For NbN (NiAs type), a mean nearest-neighbour distance of 2.170 Å is wanted, within 0.003 Å. The biaxial strain in the (10-10) plane that gives it is found from SCAN calculations in VASP. The runs are limited to -3, -2, -1 and 0 %.

The starting point is 0 %. There, 2.207 Å is found.

-2 % is chosen next. The reason is that the current value is too high and stretching a crystal usually moves its atoms apart. The run at -2 % gives 2.178 Å.

The last two runs are joined by a straight line. It meets the target at about -2.6 %. At -3 %, the nearest setting, 2.165 Å is found.

Between -3 % and -2 %, no further settings are available. The target of 2.170 Å falls between their results, but neither is within the tolerance. The closer value, 2.165 Å, is given by -3 %. By a straight line between the two results, the target would be reached at about -2.6 %.